This study identifies, by calculation, the biaxial strain in the (100) plane required for the volume per atom of ZrTiPb2O6 (Pmm2) to equal 13.94 Å³ within 0.02 Å³. All runs use SevenNet-0 as implemented in SevenNet. Runs are available exclusively at -2.25, -1.5, -0.75 and 0 %, and no intermediate settings were examined.

The first calculation, at 0 %, gives 14.07 Å³. The result to date is too high. It is established that stretching a crystal usually gives it more volume, so the search continues with -0.75 %, for which a value of 13.94 Å³ is obtained. The target is reproduced within the tolerance, and the search terminates at this point.